Among 9 crystals of space group P3m1, one with a band gap of 1.69 eV, within 0.07 eV, is sought. The band gap is obtained with B3PW91 in PySCF 2.15.1, one candidate per run. The crystal structures were relaxed with PBEsol before these calculations.

For each candidate, the mean atomic mass is available in advance:

```
candidate  mean atomic mass (u)
CdHgS2                       94
Cd3HgSe4                    107
Cd3HgTe4                    131
Hg2TeSe                     152
Cd2TeS                       96
AlCuTe2                      86
Zn2TeSe                      84
Al3SbAs2                     59
Cd3HgS4                      83
```

The candidates are crystals of space group P3m1. For such crystals of space group P3m1, earlier results link a higher mean atomic mass with a smaller band gap in most cases. The choice relies on this link.

The search starts with Al3SbAs2, which gives 1.88 eV.

The value exceeds the target, so the search moves to a higher mean atomic mass. Cd3HgS4, at 83 u, gives 1.74 eV.

The value falls inside the tolerance. This is the crystal the search was for.